The pressure is sought at which HfO2 (Pca2_1) has a lattice parameter c of 4.974 Å, with a tolerance of 0.004 Å. Calculations with r2SCAN in VASP decide the question. Runs can be performed at 0, 2.5, 5, 7.5 and 10 GPa, and at no other setting.

The search begins at 0 GPa, where the value obtained is 5.037 Å. Present result: too high. Relevant relation: pressure usually shortens the lattice parameters. Next setting: 5 GPa. Result at 5 GPa: 4.999 Å.

From the last two runs a linear estimate gives about 8.3 GPa, so the next run is at 7.5 GPa, the nearest setting to it. It returns 4.980 Å. Right direction, insufficient step. Next run at 10 GPa: 4.962 Å. No available setting meets the tolerance. The target 4.974 Å lies between the results for 7.5 GPa and 10 GPa, which are neighbouring settings, but neither result is close enough. The closer of the two is 7.5 GPa, with 4.980 Å. Linear interpolation between the two results reaches the target at about 8.3 GPa.